The volume per atom of Si2GeO6 (C2) is to be brought to 13.873 Å³, with a tolerance of 0.010 Å³, by varying the strain along [100] under uniaxial stress. All values are obtained from PBE calculations in the unnamed plane-wave code. The settings at which a calculation may be performed are restricted to 0, +1, +2 and +3 %.

First, the calculation is carried out at 0 %. The result is 13.628 Å³. The next setting is fixed by the observation that stretching a crystal usually gives it more volume. As the present value is too low, the run is made at +2 %. It gives 13.798 Å³. A straight line through the last two runs reaches the target at about +2.9 %. The nearest available setting is +3 %, which gives 13.880 Å³. This is within the tolerance, and the search is ended.